Screening crystals that contain zinc for a target mean nearest-neighbour distance

Which of 9 crystals that contain zinc has a mean nearest-neighbour distance of 2.12 Å, to within 0.02 Å? To answer this, the mean nearest-neighbour distance is calculated candidate by candidate with rSCAN, using GPAW.

The following table lists the mean atomic mass of each candidate, which is already known.

| candidate | mean atomic mass (u) |
|---|---|
| LiZnN (half-Heusler) | 29 |
| MgZn2S3 (P3m1) | 42 |
| ZnO (rock salt) | 41 |
| Zn3Te2Se (P3m1) | 88 |
| ZnAl2SiAs4 (I-42m) | 56 |
| ZnIn2Te4 (I-4) | 115 |
| ZnCdTe2 (P3m1) | 108 |
| LiZnAs (half-Heusler) | 49 |
| ZnCu (CsCl type) | 64 |

Earlier results for crystals that contain zinc show that those with a higher mean atomic mass mostly also have a larger mean nearest-neighbour distance, and this guides the choice of the next candidate.

The first candidate is Zn3Te2Se, for which the mean nearest-neighbour distance comes out as 2.54 Å.

Since the result lies above the target, we turn to a crystal with a lower mean atomic mass, namely LiZnN at 29 u. It gives 2.11 Å.

This crystal thus meets the target within the tolerance, which concludes the search after two runs.